# A worked example: the distance to the site's neighbours of PdBr2 (C2/c) as a function of the share of Br replaced by Te

The task: find the share of Br replaced by Te at which PdBr2 (C2/c) has a distance to the site's neighbours of 2.518 Å, give or take 0.004 Å. Calculations with PET-OMat-S+D3(BJ), run in UPET, will answer it. In this tutorial, the only settings we can run are 0, 4.17, 6.25 and 12.5 %.

The first calculation, at 0 %, gives 2.454 Å. The first run already used a setting at the end of the range, and its value came out too low. That leaves only the settings on one side of it, so the next run uses 6.25 %. It gives 2.527 Å. Now the target is bracketed by the runs at 0 % and 6.25 %. We choose 4.17 %, which lies in between, and get 2.516 Å. Since this lies within the tolerance, no further runs are needed.

Here is a summary of all the runs, arranged in the order in which they were performed.

```
share replaced (%)  mean distance to neighbours (Å)
0                                             2.454
6.25                                          2.527
4.17                                          2.516
```